## Finding the number of layers at which GeS (Pnma) reaches a given ionisation energy

The task is to determine at which number of layers the ionisation energy of GeS (Pnma) comes to 5.22 eV within 0.01 eV. Each run is an HSE03 calculation in VASP 6.6.1. The calculations were done on structures relaxed beforehand with a separate method, rev-vdW-DF2. In this exercise the calculations can be carried out only at the settings 1, 2, 3 and 5 layers, so the answer must be chosen from among these values.

We begin at 5 layers and obtain 5.13 eV. The first run sat at the very edge of the available settings, and its value came out too low. That leaves only one direction in which to move, so the next run uses 3 layers. The result is 5.18 eV. The value moved the right way, though not far enough. A run further on, at 2 layers, gives 5.22 eV. This is within the tolerance of the target, so the search ends here.